We had 17 crystals that contain hafnium and wanted one with a formation energy of −0.785 eV/atom, give or take 0.100 eV/atom. Each candidate took its own PBEsol calculation in GPAW, one after the other. The table below gave the mean nearest-neighbour distance for every candidate, taken from earlier calculations.

```json
[
  {"candidate": "Hf3TaC4 (Pm-3m)", "mean nearest-neighbour distance (Å)": 2.2843},
  {"candidate": "HfTaSi4 (C2/m)", "mean nearest-neighbour distance (Å)": 2.5300},
  {"candidate": "Zr3Hf5N8 (Cm)", "mean nearest-neighbour distance (Å)": 2.2474},
  {"candidate": "HfNbRuN3 (P3m1)", "mean nearest-neighbour distance (Å)": 2.1658},
  {"candidate": "HfZnGa (P-62m)", "mean nearest-neighbour distance (Å)": 2.6389},
  {"candidate": "HfTiSiGe (Pmm2)", "mean nearest-neighbour distance (Å)": 2.6675},
  {"candidate": "HfTa2W2C5 (C2/m)", "mean nearest-neighbour distance (Å)": 2.1780},
  {"candidate": "Ba2HfTiO6 (Amm2)", "mean nearest-neighbour distance (Å)": 2.1263},
  {"candidate": "Hf2SiSnO8 (Pm)", "mean nearest-neighbour distance (Å)": 1.9522},
  {"candidate": "ZrHf2TiSi4 (Pmm2)", "mean nearest-neighbour distance (Å)": 2.6673},
  {"candidate": "HfTa2Mo3C6 (Pm)", "mean nearest-neighbour distance (Å)": 2.1669},
  {"candidate": "Sc2HfGeO7 (Cm)", "mean nearest-neighbour distance (Å)": 1.8873},
  {"candidate": "Hf3Nb3Si2 (R32)", "mean nearest-neighbour distance (Å)": 2.6621},
  {"candidate": "ZrHfTiSiSe8 (I-4)", "mean nearest-neighbour distance (Å)": 2.4477},
  {"candidate": "HfTiC2 (P-6m2)", "mean nearest-neighbour distance (Å)": 2.1669},
  {"candidate": "Hf4PtSnC4 (P3m1)", "mean nearest-neighbour distance (Å)": 2.1950},
  {"candidate": "ZrHf2SnS8 (I-42m)", "mean nearest-neighbour distance (Å)": 2.4820}
]
```

Among crystals that contain hafnium, earlier results showed a larger mean nearest-neighbour distance mostly going with a higher formation energy, and that guided which candidate we picked.

Our first calculation was for HfTiSiGe and gave a formation energy of −0.525 eV/atom. To bring the value down, the next pick had a smaller mean nearest-neighbour distance. It was Hf3Nb3Si2, whose mean nearest-neighbour distance was 2.6621 Å, and the result was −0.322 eV/atom. The result for Hf3Nb3Si2 moved away from the target, against the rule of thumb, so mean nearest-neighbour distance was not all that mattered. We went on with the search. Since the result was above the target, we moved to a smaller mean nearest-neighbour distance and took HfTaSi4 (2.5300 Å), which gave −0.497 eV/atom. Joining the last two results with a straight line, we put the target at a mean nearest-neighbour distance of roughly 2.3126 Å. We took Hf3TaC4, the closest one left at 2.2843 Å, and got −0.933 eV/atom. A straight line through the last two results put the target at a mean nearest-neighbour distance of about 2.3677 Å. Of the crystals left, ZrHfTiSiSe8 came nearest, with 2.4477 Å, and it gave −0.869 eV/atom. This was the crystal we wanted, so we stopped there.